Selecting among crystals that contain cobalt by band gap

Here the aim is to find, among 8 crystals that contain cobalt, one with a band gap of 2.2 eV, within 0.1 eV. The calculations use PBE+U in SIESTA and cover one candidate at a time. All structures had first been relaxed with PBEsol.

The candidates and their known values of mean atomic mass are shown below.

```
candidate  structure  mean atomic mass (u)
LiCoO2        P6_3mc                    24
Mg3CoF8         Cmmm                    24
NaCoO2          R-3m                    28
MgZnCo4O8      F-43m                    32
CoO              R3m                    37
AlCoO3           R-3                    27
La2FeCoO6        P-1                    49
MgCoO2        Pmn2_1                    29
```

Earlier results for crystals that contain cobalt show that those with a higher mean atomic mass mostly have a smaller band gap. This guides the choice. The first calculation is for CoO. Its band gap is 0.9 eV. This falls short of the target. The next crystal, AlCoO3, has a lower mean atomic mass of 27 u. Its result is 2.6 eV. A linear estimate from the last two results places the target near a mean atomic mass of 29 u. The closest remaining candidate is MgCoO2 (29 u). It gives 1.1 eV. A straight line through the last two results puts the target at a mean atomic mass of about 28 u. Of the candidates left, NaCoO2 comes nearest, at 28 u. It gives 2.2 eV. This is the crystal that was looked for. The search ends here.